It is to be determined at which pressure a band gap of 1.847 eV ± 0.040 eV is obtained for Li3BiS3 (R3c). PBEsol calculations are run in GPAW 26.7.0 for this. Runs may be carried out at 0, 5, 10, 15 and 20 GPa, and at no other settings.

A starting run at 0 GPa yields 2.506 eV.
Too high a value was returned by the first run, made at an extreme setting. This left settings on a single side, of which 5 GPa was taken next. It gave 2.096 eV.
Linear estimation from the last two runs points to about 8.0 GPa, so 10 GPa is used as the nearest setting. This yields 1.861 eV.
With this, the target of 1.847 eV is met within the tolerance, and the search is ended.